For BaTiO3 (R3m), the pressure is sought at which the volume per atom comes to 11.82 Å³ (within 0.05 Å³). Calculations with LDA in Quantum ESPRESSO 7.5 were used for this. Only a fixed set of settings can be used for the runs, namely 0, 4, 8 and 16 GPa.

The first run, at 0 GPa, gives 12.37 Å³.

The value so far is too high. Since pressure lowers the volume per atom, the next run uses 4 GPa, which gives 12.07 Å³.

A straight line through the last two runs reaches the target at about 7.3 GPa. The nearest available setting is 8 GPa, which gives 11.82 Å³.

The result is close enough to the target of 11.82 Å³, and three runs were needed in total.

Each of the runs discussed above is collected in the table that follows, ordered as they were run.

\begin{tabular}{lr}
\hline
pressure (GPa) & volume per atom (Å³) \\
\hline
0 & 12.37 \\
4 & 12.07 \\
8 & 11.82 \\
\hline
\end{tabular}